# Adjusting the pressure to reach a set mean nearest-neighbour distance in ZrHf3N2 (Amm2)

To establish the pressure that gives ZrHf3N2 (Amm2) a mean nearest-neighbour distance of 2.22 Å (tolerance 0.01 Å), a series of PET-OMat-S calculations was performed with UPET 0.3.1. Runs are available at 0, 5, 10, 15 and 20 GPa and at no other settings.

We began at 0 GPa, which yielded 2.24 Å. It is known that pressure usually brings the atoms closer together. With the current value too high, the search moved to 5 GPa, where the result was 2.22 Å. With this value inside the tolerance, the search was concluded.